Exercise: at which strain along [100] under uniaxial stress does the uniaxial stress of ZrO2 (Pca2_1) reach 4.0 GPa, within 0.8 GPa? We answer this with LDA calculations in VASP. Consider only -2.4, -1.2, +1.2 and +2.4 %, since runs at any other setting are not possible here.

The run at +2.4 % returns 7.2 GPa. With the value too high, the next setting is chosen on the side indicated by the fact that more stretching needs more tensile stress. This is -1.2 %, and the result is -3.9 GPa. The line through the two most recent results meets the target at roughly +1.4 %. Rounded to an available setting, this is +1.2 %, giving 3.7 GPa. This lies within the tolerance, and the search ends.